### Finding the pressure that sets the density of Al (fcc)

At which pressure does the density of Al (fcc) reach 3.27 g/cm³, within 0.02 g/cm³? Calculations with r2SCAN in the unnamed code answer this. Only the values 0, 5, 10, 15 and 20 GPa can be sampled in the calculations.

At 0 GPa, the first run gives 2.81 g/cm³. The value is too low at this point. We moved to 5 GPa, since pressure raises the density. The new value is 2.95 g/cm³. A linear estimate from the last two runs puts the target near 16.4 GPa. The closest setting is 15 GPa. It gives 3.18 g/cm³. A straight line through the last two runs reaches the target at about 18.9 GPa. The nearest available setting is 20 GPa, which gives 3.28 g/cm³. This result lies close enough to the target of 3.27 g/cm³. The search stops after four runs.